Target: ionisation energy of InAs (zinc blende) equal to 4.847 eV, tolerance 0.008 eV. Variable: thickness of a film with (110) faces. Method: PBEsol. Program: GPAW. Runs are available only at the following settings: 4.3, 8.6, 12.9 and 17.2 Å.

First run: setting 8.6 Å, result 4.915 eV.

The value is too high, and the direction of change is not yet known. A second run at 17.2 Å gives 4.843 eV.

The result agrees with the target of 4.847 eV within the tolerance. The search is complete after two runs.